Which of 11 crystals of space group Imm2 that contain nitrogen has a density of states near the Fermi level of 0.354 states/eV per atom, to within 0.010 states/eV per atom? We calculate the density of states near the Fermi level with PBEsol in CP2K 2026.2, one candidate at a time. The crystal structures had been relaxed beforehand with a different method, r2SCAN. We already have the mean atomic mass for all candidates. These values are listed here.

```
candidate  mean atomic mass (u)
ZrV2CN2                   38.86
TiMo3N2                   60.62
TiNbVN3                   38.96
ZrMo2CN2                  53.86
ZrHf4CN4                  87.32
Ti2NbCN2                  38.11
ZrNb2CN2                  52.84
Zr3HfNbN5                 61.51
Hf4NbC3N2                 87.09
ZrHf2CN2                  81.37
ZrHfTiN3                  59.93
```

We choose with a rule drawn from earlier results for crystals of space group Imm2 that contain nitrogen: a higher mean atomic mass mostly means a lower density of states near the Fermi level.

The first candidate is ZrHf4CN4, with a density of states near the Fermi level of 0.286 states/eV per atom. The result lies below the target. We therefore move to ZrHf2CN2, with a lower mean atomic mass of 81.37 u, and obtain 0.258 states/eV per atom. This is a step in the wrong direction: ZrHf2CN2 departs from the target despite the rule of thumb. So the mean atomic mass does not decide everything, and we carry on. To bring the value up, we pick Zr3HfNbN5, whose mean atomic mass of 61.51 u is lower. This yields 0.353 states/eV per atom. This is the crystal we were looking for, and the search ends here.